# Setting the lattice parameter a of KPrH2 (P-3m1) by adjusting the pressure

We want the pressure at which KPrH2 (P-3m1) has a lattice parameter a of 3.4366 Å, give or take 0.0080 Å, and find it with PBEsol in VASP. We can run calculations at 0, 1.5, 3 and 4.5 GPa and at no other settings.

The first run, at 1.5 GPa, gives 3.3650 Å.

The value so far is too low. Since pressure usually shortens the lattice parameters, the next run moves to 0 GPa, which gives 3.4322 Å.

This meets the target of 3.4366 Å within the tolerance, so no further runs are needed.